### Matching a prescribed band gap within a set of sheets that contain selenium

Which of 13 sheets that contain selenium has a band gap of 0.75 eV, within 0.08 eV, is settled here by calculating the candidates one after another with HSE06+D3 in VASP.

The table below lists the mean nearest-neighbour distance of each candidate, taken from earlier calculations.

| candidate | form | mean nearest-neighbour distance (Å) |
|---|---|---|
| AsSe2 | single layer | 2.36 |
| HfSe2 | 2 layers | 2.66 |
| Mo4Se7S | single layer | 2.46 |
| Mo2SeS3 | 2 layers | 2.40 |
| MgPSe3 | single layer | 2.30 |
| Hf2TiSe4S2 | 2 layers | 2.55 |
| ZrSn3Se8 | 2 layers | 2.69 |
| AlIn2Se3 | single layer | 2.49 |
| Mg2Al2Se5 | 2 layers | 2.45 |
| SbSe2 | 4 layers | 2.50 |
| Al2Se5 | 4 layers | 2.40 |
| BiSe2 | single layer | 2.56 |
| Ga2Se5 | 2 layers | 2.42 |

Earlier results for sheets that contain selenium show that those with a larger mean nearest-neighbour distance mostly have a smaller band gap. This guides the choice among the candidates.

A first calculation for Mo4Se7S yields 2.07 eV.

With the value too high, HfSe2 follows, having a larger mean nearest-neighbour distance of 2.66 Å. It gives 1.19 eV.

Since the value is too high, a crystal with a larger mean nearest-neighbour distance is chosen next. This is ZrSn3Se8, with 2.69 Å, and it gives 0.79 eV.

This crystal is therefore the one that was sought.